For ZnS (zinc blende), the biaxial strain in the (111) plane is varied until the minimum direct gap comes to 2.51 eV within 0.01 eV. Runs use VASP with MS-PBEl. Calculations can be run at -0.5, 0, +0.5 and +1 % and at no other settings.

A first run at +0.5 % yields 2.43 eV. The result lies below the target, and a single run gives no direction. The run at +1 % gives 2.38 eV. From a straight line through the last two results, the target lies near -0.30 %. At -0.5 %, the closest available setting, the result is 2.50 eV. The result lies within the tolerance of the target, and the search stops after three runs.